# Screening crystals of three elements for a target maximum zone-centre phonon frequency without LO shift

Search among 11 crystals of three elements for a maximum zone-centre phonon frequency without LO shift of 266 cm⁻¹, within 20 cm⁻¹. Method: PBEsol in the unnamed plane-wave code, one candidate per run. The mean nearest-neighbour distance of each candidate is known from earlier calculations:

| candidate | mean nearest-neighbour distance (Å) |
|---|---|
| MgZnSe2 (Pmc2_1) | 2.472 |
| In3Bi2P (P3m1) | 2.725 |
| GaIr3Ge2 (P6/mmm) | 2.549 |
| LiGaSe2 (I-42d) | 2.440 |
| SrPt6B2 (P6/mmm) | 2.240 |
| Ba2Nb2O7 (C2/m) | 1.986 |
| SrCu2S2 (I4/mmm) | 2.511 |
| In6AsP5 (P3m1) | 2.551 |
| Hf2GeN4 (I-42d) | 1.920 |
| GaBAs2 (R3m) | 2.170 |
| AlGaO3 (R-3) | 1.883 |

For crystals of three elements, earlier results indicate that maximum zone-centre phonon frequencies without LO shift mostly fall as mean nearest-neighbour distances rise. Candidates are chosen accordingly. The search begins with Hf2GeN4, which gives 777 cm⁻¹. Above target. In6AsP5, whose mean nearest-neighbour distance is larger at 2.551 Å, gives 328 cm⁻¹. Linear estimate: target at mean nearest-neighbour distance ≈ 2.638 Å. The closest remaining candidate, In3Bi2P at 2.725 Å, gives 279 cm⁻¹. This crystal satisfies the search for 266 cm⁻¹. Total: three runs.